Using PW91 in Quantum ESPRESSO, we calculate the density of 11 crystals of space group P3m1 one after the other until one reaches 2.499 g/cm³ within 0.400 g/cm³.

The following table lists the mean atomic mass of each candidate, which is known beforehand.

```
candidate   mean atomic mass (u)
HfWN                       125.4
Cd2Hg2SeS3                 100.1
GaInAs2                     83.6
Al3AsP2                     36.3
TaNbMo                     123.3
GaInN2                      53.1
GaInSb2                    107.0
Mg2SeS                      39.9
GaInP2                      61.6
Zn2SeS                      60.4
Hg2TeS                     140.2
```

Within crystals of space group P3m1, a crystal with a higher mean atomic mass mostly also has a higher density, according to earlier results. The choice of the next candidate rests on this.

We take Hg2TeS first and obtain a density of 7.311 g/cm³.

Too high a value calls for a lower mean atomic mass. With 100.1 u, Cd2Hg2SeS3 fits, and its calculation yields 6.069 g/cm³.

This result is too high, so we turn to a crystal with a lower mean atomic mass: Zn2SeS, whose mean atomic mass is 60.4 u. It gives 4.623 g/cm³.

Since the result exceeds the target, the next candidate has a lower mean atomic mass. We take Mg2SeS (39.9 u) and find 2.663 g/cm³.

With this crystal the search reaches its goal. It takes four runs in all.